### Tuning the density of Nb3Mo5N8 (Cm) by strain along [100] under uniaxial stress

For Nb3Mo5N8 (Cm), the strain along [100] under uniaxial stress giving a density of 8.715 g/cm³, within 0.007 g/cm³, is located through PBE calculations in VASP. Runs are possible only at -0.8, 0, +0.8 and +1.6 %.

The first run, at +0.8 %, gives 8.668 g/cm³. Stretching a crystal usually lowers its density. As the value is too low, 0 % is the next setting to try. It gives 8.700 g/cm³. The last step went the right way but not far enough. The next run, at -0.8 %, gives 8.736 g/cm³. Look at -0.8 % and 0 %. No other setting lies between them. The target of 8.715 g/cm³ falls between their results. But both results miss the tolerance. So the search ends with 0 % as the closest, at 8.700 g/cm³. Drawing a straight line between the two results gives about -0.33 %.